The aim is to find the share of O replaced by S at which the density of LiGaO2 (Pna2_1) reaches 3.975 g/cm³, within 0.070 g/cm³. This is determined by calculations with PBEsol in VASP. The setting can take only the values 0, 25, 75 and 100 %, and no others are available for calculation.

At 100 %, the first run yields 2.956 g/cm³. The value from the first run was too low, and that run already used an extreme setting. So the search can only go one way. 25 % comes next and gives 3.850 g/cm³. Since the last step moved toward the target without reaching it, the setting is taken further, to 0 %, giving 4.182 g/cm³. The search ended without a matching setting. The results for 0 % and 25 %, adjacent among the available settings, bracket the target of 3.975 g/cm³, yet both lie outside the tolerance. The nearest result, 3.850 g/cm³, belongs to 25 %, and a straight line between the two results reaches the target at approximately 16 %.